The goal is to find the biaxial strain in the (110) plane that brings the density of RuSn2 (I4/mcm) to 9.813 g/cm³, with a tolerance of 0.020 g/cm³. Each run is an r2SCAN calculation in the unnamed code. You can only run the calculation at the following settings: -2, -1, 0, +1 and +2 %.

At 0 %, the first calculation gives 9.575 g/cm³. So far the value is too low. Since stretching a crystal usually lowers its density, the next run uses -2 %, which gives 9.822 g/cm³. We are within the tolerance now, so the search stops here after two runs. By interpolation, the setting for exactly 9.813 g/cm³ is about -1.93 %.